## Finding the biaxial strain in the (001) plane at which Al2NiRu (P4/mmm) reaches a target maximum zone-centre phonon frequency without LO shift

The question addressed here is which biaxial strain in the (001) plane brings the maximum zone-centre phonon frequency without LO shift of Al2NiRu (P4/mmm) to 367.82 cm⁻¹, to within 0.80 cm⁻¹, and it is answered by a series of PBE calculations with GPAW 26.7.0. Runs are available at -1.6, -0.8, 0, +0.8 and +1.6 % and at no other setting.

A first calculation at +0.8 % gives a value of 378.83 cm⁻¹. The first value is above the target, and to learn which direction to take, we perform a second run at -0.8 %, where the result is 371.01 cm⁻¹. A linear estimate based on the two latest runs puts the target near -1.45 %. Running at -1.6 %, the nearest available setting, we obtain 367.98 cm⁻¹. The result therefore agrees with the target of 367.82 cm⁻¹ within the tolerance, and no further runs are needed.